This search concerns 14 films that contain indium, of which one with a surface energy within 0.02 J/m² of 0.60 J/m² is to be found. Each candidate is evaluated separately in UPET with PET-OMAD-S.

For each candidate, the mean nearest-neighbour distance has been obtained in earlier calculations. These values are listed here.

```
candidate,crystal structure,film,mean nearest-neighbour distance (Å)
BaAl2In2(010),Imm2,9.5 Å,2.90
InBi(001),P4/nmm,14.6 Å,3.07
In2SbAs(110),I-42d,8.9 Å,2.68
InSn(010),C2/m,8.4 Å,3.15
InAlSb2(11-20),R3m,4.5 Å,2.67
GaIn2Te2Se(11-20),P3m1,6.3 Å,2.78
Al2In3P5(11-20),R3m,6.1 Å,2.41
GaInS3(010),Cc,10.0 Å,2.27
Al2GaIn3As3P3(010),Cm,6.1 Å,2.41
In3SbAsP(11-20),P3m1,6.5 Å,2.62
Al2Ga2InAs5(010),Cm,6.2 Å,2.46
AlIn3As2P2(010),Cm,8.3 Å,2.47
Al2GaIn2P5(010),Cm,8.0 Å,2.38
InP(10-10),wurtzite,7.3 Å,2.49
```

The choice of candidates is guided by earlier results for films that contain indium, in which a larger mean nearest-neighbour distance mostly goes with a lower surface energy.

Starting with In3SbAsP(11-20), a value of 0.51 J/m² was obtained.

To bring the value up, the next pick had a smaller mean nearest-neighbour distance. It was InP(10-10), whose mean nearest-neighbour distance was 2.49 Å, and the result was 0.60 J/m².

With this result inside the tolerance, the search among the crystals was concluded after two runs.